Searching crystals that contain germanium for a target volume per atom

Among 10 crystals that contain germanium, the one with a volume per atom of 11.459 Å³, within 0.600 Å³, is sought. The volume per atom is calculated for one candidate at a time, with PBE in GPAW. The candidates are listed below, with their known mean atomic mass.

```
candidate         structure  mean atomic mass (u)
SiGeC14                Imm2                  16.8
Ge2CO6                   C2                  28.1
Pt4Ge3                 C2/m                 142.6
Si2Ge3C3                R3m                  38.8
Ge2Sn3C               I-4m2                  85.6
GeSiO3     cubic perovskite                  29.7
Ge2Sn                  Imma                  88.0
Ni2Ge                  Pnma                  63.3
Si5Ge2C3                 Cm                  32.2
GeSnO4                 P2_1                  42.6
```

Among crystals that contain germanium, a higher mean atomic mass has mostly been found together with a larger volume per atom. The choice of candidates is guided by this. The search begins with Pt4Ge3. It gives 17.609 Å³. Too high a value is found. Next comes Ge2Sn, whose mean atomic mass is lower, at 88.0 u. The result is 27.808 Å³. The result for Ge2Sn moved away from the target. This goes against the rule of thumb. So the mean atomic mass is not all that counts. The search is continued. As the result exceeds the target, we turned to a crystal with a lower mean atomic mass, namely SiGeC14 (16.8 u), which yields 7.135 Å³. By a linear estimate, a mean atomic mass of about 31.7 u is needed. The closest remaining candidate is Si5Ge2C3 (32.2 u). The result is 14.143 Å³. The target is placed at a mean atomic mass of about 26.3 u by a straight line. The nearest candidate left is Ge2CO6, with 28.1 u. It gives 11.660 Å³. This crystal meets the requirement. The search is finished after five runs.